Search among crystals with the rutile structure that contain oxygen for a crystal with the wanted shear modulus

This search goes through 8 crystals with the rutile structure that contain oxygen one at a time, calculating the shear modulus with PET-MAD-S 1.6 in UPET 0.3.1, until one reaches 109.4 GPa within 2.0 GPa. Earlier calculations give the following values of volume per atom for the candidates.

| candidate | volume per atom (Å³) |
|---|---|
| GeO2 | 9.311 |
| SiO2 | 7.795 |
| NbO2 | 11.792 |
| TiO2 | 10.399 |
| HfO2 | 12.526 |
| RuO2 | 10.400 |
| SnO2 | 12.083 |
| WO2 | 10.995 |

The choice is steered by earlier results for crystals with the rutile structure that contain oxygen, in which volume per atom and shear modulus mostly move in opposite directions, a larger volume per atom going with a lower shear modulus. The first candidate is NbO2, and its shear modulus comes out as 47.9 GPa. Below target, hence a candidate with a smaller volume per atom: RuO2, with 10.400 Å³, giving 108.6 GPa. This is the crystal we were looking for, so the search stops here.